### Screening crystals of space group I-4 for a given elastic constant C11

Which of 8 crystals of space group I-4 has an elastic constant C11 of 142.3 GPa, within 3.0 GPa? To answer this, the elastic constant C11 is computed with r2SCAN, using GPAW, for one candidate at a time.

From earlier calculations, the formation energy is known for every candidate. The values are shown below.

| candidate | formation energy (eV/atom) |
|---|---|
| Be2SiGeAs4 | -0.277 |
| Be2GeSnP4 | -0.313 |
| AlCuHg2Se4 | -0.522 |
| AlCdCuHgSe4 | -0.637 |
| In2CdSe4 | -0.737 |
| In4SeC2S | -0.002 |
| Be2SiGeP4 | -0.398 |
| ZnBeGeSnP4 | -0.283 |

For crystals of space group I-4, earlier results show a general trend: where the formation energy is higher, the elastic constant C11 is mostly higher. This trend guides the choice.

The first candidate is AlCuHg2Se4, whose elastic constant C11 comes out as 76.9 GPa.

Because the last result is too low, the search moves to a crystal with a higher formation energy, namely Be2SiGeAs4 (-0.277 eV/atom). The result is 140.7 GPa.

This is close enough to the target of 142.3 GPa, and the search among the crystals ends here.